Using PET-OMAD-S in UPET, we calculate the formation energy of one candidate at a time, looking among 14 crystals that contain niobium for one that gives −0.37 eV/atom within 0.05 eV/atom. Here is the mean atomic mass of each candidate, known before the search begins.

| candidate | mean atomic mass (u) |
|---|---|
| Li3NbS4 (P-43m) | 30.25 |
| TaNb2W3C5 (Cm) | 88.94 |
| Hf5Nb (Pmm2) | 164.23 |
| YNbBe2Si2 (P-3m1) | 42.67 |
| HfNbB2 (Pmn2_1) | 73.25 |
| TaNb (P2_1/m) | 136.93 |
| TaNbWC3 (P3m1) | 82.29 |
| TaNbB2 (Amm2) | 73.87 |
| TiNb4AlC2 (P-6m2) | 58.81 |
| TaNbN2 (P4/mmm) | 75.47 |
| ZrNb (R-3m) | 92.06 |
| Nb2Cd3Sb2P2 (Cmm2) | 92.06 |
| Nb2N (P-31m) | 66.61 |
| Ti2NbVSi8 (C222) | 38.69 |

Earlier results tell us something helpful about crystals that contain niobium: those with a higher mean atomic mass mostly have a higher formation energy. We let this guide the search. Starting with ZrNb, we get a formation energy of 0.23 eV/atom. We are above the target, so we go to YNbBe2Si2, whose mean atomic mass of 42.67 u is lower. This gives −0.61 eV/atom. If the mean atomic mass and the result were linked by a straight line, the target would sit at about 56.78 u. We choose TiNb4AlC2, whose mean atomic mass of 58.81 u is closest, and get −0.47 eV/atom. From a linear estimate through the last two points, the target lay near a mean atomic mass of 70.34 u. The nearest candidate left was HfNbB2, with 73.25 u. Its result was −0.83 eV/atom. Against our expectation, HfNbB2 gives a result further from the target. Clearly more than the mean atomic mass matters here, and we carry on. To bring the value up toward the target, we try TaNb2W3C5, with a higher mean atomic mass of 88.94 u. The result is −0.31 eV/atom. A linear estimate from the last two results suggests a mean atomic mass of about 87.13 u. Among the crystals still left, TaNbWC3 is nearest, at 82.29 u. Its result is −0.38 eV/atom. This lies within the tolerance, so the search ends with this crystal.